Band gap of RbKAl2Ge2O8 (P3) as a function of biaxial strain in the (0001) plane

Calculations with HSE06 in VASP were used to find the biaxial strain in the (0001) plane giving RbKAl2Ge2O8 (P3) a band gap of 5.150 eV, within 0.010 eV. Relaxation of the structures had been done with PBE, ahead of the calculations listed here. Only the settings 0, +1, +2 and +3 % were available for the runs.

The search began at +2 %, which gave 5.235 eV. The result exceeded the target, but a single run gave no direction. A second run at +1 % gave 5.310 eV. A linear estimate from the last two runs put the target at about +3.1 %. The run was made at +3 %, the nearest available, and gave 5.149 eV. This was within the tolerance, and the search ended after three runs.